## Selection by band gap within a set of crystals that contain oxygen

Among 14 crystals that contain oxygen, the crystal with a band gap of 5.1 eV, within 0.2 eV, was searched for by calculating candidates individually with r2SCAN in GPAW.

The table below gives the formation energy of every candidate as known from previous calculations.

```
candidate             formation energy (eV/atom)
MgZn4CdO6 (P2/m)                         -1.6677
TiTeH2O6 (R-3)                           -1.4909
SrNb2PbO6 (I-42m)                        -2.6438
TiSi2SnO8 (Pmmm)                         -2.5109
HfO2 (P3_221)                            -3.3662
NaSn2BiO6 (P4/mmm)                       -1.5989
BiSbSeO2 (Cmmm)                          -0.9636
ZrSeO (half-Heusler)                     -1.6785
Ca3ZnO4 (Pm-3m)                          -2.6963
Al3InO6 (Pm)                             -2.6435
TiRuO3 (R-3)                             -2.1069
YOF (R-3m)                               -4.2318
Zn2CdHg3O6 (P3m1)                        -0.8055
RuO2 (rutile)                            -1.1843
```

Among crystals that contain oxygen, earlier results show that a higher formation energy generally goes with a smaller band gap. This trend guided the choice of candidates.

1. For the first candidate, ZrSeO, the calculation gave 1.3 eV.
2. Since the value was too low, HfO2 was calculated next, its formation energy of -3.3662 eV/atom being lower. The result was 5.0 eV.

As the value lies within the tolerance, this is the crystal sought, found after two runs.